The target was a volume per atom of 8.247 Å³ for NaBH8O7 (P-1), within 0.020 Å³, reached by varying the biaxial strain in the (001) plane. The calculations used PBE+D3(BJ) in VASP. Runs were possible only at -2, -1, 0, +1 and +2 %.

The first run, at 0 %, gave 8.349 Å³. The value so far was too high. Since stretching a crystal usually gives it more volume, the next run used -2 %, which gave 8.167 Å³.

A linear estimate from the last two runs put the target near -1.1 %. The run at -1 %, the closest setting available, gave 8.258 Å³. The tolerance was met at this point, and the search for 8.247 Å³ was complete.